Target: a formation energy of -1.49 eV/atom, within 0.10 eV/atom. Candidates: 16 crystals of space group Cmmm. Each is calculated in turn with PBEsol, using the unnamed code. Each candidate's volume per atom, as found in earlier calculations, is given in the table.

```
candidate   volume per atom (Å³)
Nb3Cu                     16.058
AlMoO4                     9.836
ZrHfCo4Si4                13.059
AlMo2B2                   10.936
Ba2CaZr3O9                14.322
Li7Sn2                    17.241
V3CrO8                     9.557
TaNb3S8                   19.765
Al3Ag5                    15.995
Al4Ni3Pt                  12.384
YSc4GaN6                  11.519
NbW7                      15.875
Sr2Cu3O5                  12.940
Al3CuRu2                  13.041
GaMoO4                    10.419
Ge3PbO8                   10.517
```

In earlier results for crystals of space group Cmmm, volumes per atom and formation energies mostly rise together. A larger volume per atom thus suggests a higher formation energy. Starting with ZrHfCo4Si4, the calculation gives -0.86 eV/atom. The result is above the target. A smaller volume per atom is needed, so AlMo2B2 (10.936 Å³) comes next and gives -0.50 eV/atom. AlMo2B2 does not follow the guide, as its result moved away from the target. So more than volume per atom matters, and the search continues. To lower the result, the next crystal has a smaller volume per atom: V3CrO8, 9.557 Å³, giving -2.33 eV/atom. A straight line through the last two results puts the target at a volume per atom of about 10.190 Å³. Of those left, GaMoO4 (10.419 Å³) is nearest and gives -1.93 eV/atom. The value falls short of the target, so the choice moves to a larger volume per atom. Ge3PbO8 (10.517 Å³) gives -1.45 eV/atom. This crystal meets the target -1.49 eV/atom, and the search ends.